This search concerns WSeS (P-3m1) and its transverse strain. The target is -0.493 %, with a tolerance of 0.050 %. The setting to vary is the strain along [11-20] under uniaxial stress, and the runs use CHGNet 0.3.0+D3(BJ) in the chgnet package. We can run calculations at the following settings only: -1.5, -0.75, +0.75 and +1.5 %.

The search starts at -1.5 %. The result is 0.494 %. The last value was too high. It is known that a crystal that is stretched in one direction usually shrinks across it. We therefore try +0.75 %. With this setting the result is -0.246 %.

A straight line through the last two runs reaches the target at about +1.50 %. The nearest available setting is +1.5 %. It gives -0.463 %. The result falls inside the tolerance. The search is complete.